Which of 15 point defects in crystals that contain zinc has a maximum gap near the Fermi level of 0.96 eV, within 0.10 eV? The maximum gap near the Fermi level is calculated for one candidate at a time with PBEsol in Quantum ESPRESSO 7.5. Earlier calculations give the following values of distance to the site's neighbours for the candidates.

```
candidate,crystal structure,defect,mean distance to neighbours (Å)
MgZnIn4O8,F-43m,12.5% F,2.33
ZnBe3O4,I-42m,"Al-doped, +0.5% biaxial strain in the (001) plane, cell of 40 atoms",1.78
ZnO,zinc blende,6.25% N,1.92
ZnSiN2,R-3m,"Ga-doped, cell of 28 atoms",2.19
ZnHgS2,P3m1,25% Ga,2.35
ZnSiO3,R32,"Ga-doped, cell of 40 atoms",1.99
ZnCl2,I-42d,"Ag-doped, cell of 30 atoms",2.41
MgZnO2,P3m1,16.7% Al,1.81
Zn5Te4Se,R3m,"Hg-doped, cell of 40 atoms",2.76
Mg3ZnO4,Pmm2,"16.7% Li, +0.75% biaxial strain in the (010) plane",2.08
LiZn3SbO6,R-3c,"Pt-doped, cell of 44 atoms",2.41
Zn3Cd3SeS5,P3m1,"Br-doped, cell of 36 atoms",2.80
LiZnP,half-Heusler,25% Ga,2.52
ZnCdSiO4,I2_12_12_1,"F-doped, cell of 28 atoms",1.67
Cu2ZnSnS4,I-4,"Se-doped, cell of 40 atoms",2.47
```

Earlier results for point defects in crystals that contain zinc show that those with a larger distance to the site's neighbours mostly have a smaller maximum gap near the Fermi level. This guides the choice of candidates. Starting with Ga-doped ZnSiO3, the calculation gives 3.11 eV. The next candidate, Br-doped Zn3Cd3SeS5, has a larger distance to the site's neighbours (2.80 Å), as the last result was too high. It gives 0.85 eV. The last two results, joined by a straight line, point to a distance to the site's neighbours of about 2.76 Å. Taking Hg-doped Zn5Te4Se (2.76 Å), the closest remaining, gives 0.53 eV. With Hg-doped Zn5Te4Se, the result moved away from the target, so factors other than the distance to the site's neighbours play a part. The search goes on. Since the result is too low, the next candidate has a smaller distance to the site's neighbours. LiZnP with 25% Ga, with 2.52 Å, gives 0.89 eV. With this crystal found, the search is complete after four runs.